**SiC (P6_3mc): matching a target volume per atom by varying the strain along [1-100] under uniaxial stress**

The task was to set the strain along [1-100] under uniaxial stress so that SiC (P6_3mc) had a volume per atom of 10.481 Å³, within 0.009 Å³. Calculations with PBE+D3 in CP2K 2026.2 answered it. Runs were possible only at 0, +0.8, +1.6 and +2.4 %.

First we tried 0 %. That gave 10.357 Å³. We had a value that was too low. The physics was clear: stretching a crystal usually gives it more volume. So +0.8 % came next. Its result was 10.417 Å³. We drew a straight line through the last two results. It hit the target near +1.65 %. We ran the closest setting, +1.6 %, and got 10.479 Å³. The target was 10.481 Å³, and this result fell within the tolerance. The search ended.